**Finding the right pressure for a chosen mean nearest-neighbour distance in CaCu2Si2 (I4/mmm)**

At which pressure does the mean nearest-neighbour distance of CaCu2Si2 (I4/mmm) reach 2.429 Å, to within 0.003 Å? Calculations with LDA in CP2K can answer that. Here the choice is restricted: a run can be set up at 0, 2, 4, 6 and 8 GPa, but nowhere else.

The search opens at 0 GPa, with a result of 2.485 Å. The result so far is too high, and physics points the way: pressure usually brings the atoms closer together. Moving accordingly to 2 GPa gives 2.469 Å. Closer, but not close enough. Pushing on to 6 GPa gives 2.441 Å. A straight line through the last two runs reaches the target at about 7.7 GPa. The nearest available setting is 8 GPa, which gives 2.429 Å. Close enough: the search is complete.